# Si (diamond): dependence of the width of the top valence band on pressure

Target: a width of the top valence band of 4.04 eV (tolerance 0.01 eV) for Si (diamond), adjusted through the pressure. Method: r2SCAN, the unnamed code. The computed settings are restricted to -2, -1, 0, 0.3, 0.7, 1.5, 3, 5, 7.5, 9, 10 and 30 GPa.

Starting at 0 GPa, the calculation gives 4.00 eV. The result lies below the target. A second run at 0.3 GPa, needed to establish the direction, gives 4.01 eV. The last two results, connected by a straight line, meet the target at about 1.20 GPa. At 1.5 GPa, the closest available setting, the result is 4.07 eV. Drawing a straight line through the last two points places the target at about 0.90 GPa. The run at 0.7 GPa, the nearest available setting, gives 4.03 eV. The result agrees with the target of 4.04 eV within the tolerance, so no further runs were made.